# Tuning the mean nearest-neighbour distance of ZrTiPb2O6 (Pmm2) by biaxial strain in the (001) plane

We search for the biaxial strain in the (001) plane that brings the mean nearest-neighbour distance of ZrTiPb2O6 (Pmm2) to 2.055 Å. The tolerance is 0.001 Å. All runs use SevenNet-l3i5 in SevenNet 0.13.0. Calculations can be done for 0, +1.2, +2.4 and +3.6 % and for no other setting.

A run at 0 % comes first. It gives 2.048 Å. The current value is too low. The next setting follows from physics, because stretching a crystal usually moves its atoms apart. We choose +2.4 %. It yields 2.063 Å. The last two runs, joined by a straight line, hit the target near +1.1 %. The closest available setting is +1.2 %, which gives 2.055 Å. This is close enough to the target of 2.055 Å. The search is complete.